## Searching among lead-doped crystals for a crystal with a given gap between filled and empty levels

The task is to pick from 11 lead-doped crystals one whose gap between filled and empty levels is 1.04 eV, to within 0.10 eV. I run HSE06 calculations in the unnamed plane-wave code for one candidate after another. For each candidate I already know the distance to the site's neighbours from earlier calculations:

```
candidate   crystal structure                      defect  mean distance to neighbours (Å)
ZnGeAs2                 I-42d  Pb-doped, cell of 40 atoms                           2.6630
BaCuSi2P3              P2_1/m  Pb-doped, cell of 28 atoms                           2.6119
Ga4InCu3O8               Pmm2  Pb-doped, cell of 32 atoms                           2.1509
Cu2ZnSnSe4              I-42m  Pb-doped, cell of 40 atoms                           2.6558
Zn2GeSnAs4                I-4  Pb-doped, cell of 40 atoms                           2.6809
HgS               zinc blende  Pb-doped, cell of 32 atoms                           2.8096
GeO2                 P4_2/mnm  Pb-doped, cell of 24 atoms                           2.0784
GaIn3Sb4                I-42m  Pb-doped, cell of 32 atoms                           2.9534
Sr4SnO6                  R-3c  Pb-doped, cell of 44 atoms                           2.1832
Y2O3                     Ia-3  Pb-doped, cell of 40 atoms                           2.3590
GaCd2AgTe4              I-42m  Pb-doped, cell of 32 atoms                           2.9805
```

I choose using a trend from earlier results for lead-doped crystals: where the distance to the site's neighbours is larger, the gap between filled and empty levels is mostly smaller.

I start with Pb-doped Cu2ZnSnSe4, whose gap between filled and empty levels comes out as 0.48 eV. Too low. I move to a smaller distance to the site's neighbours and choose Pb-doped BaCuSi2P3 (2.6119 Å), which gives 1.08 eV. This crystal is the answer, and I need no further candidates.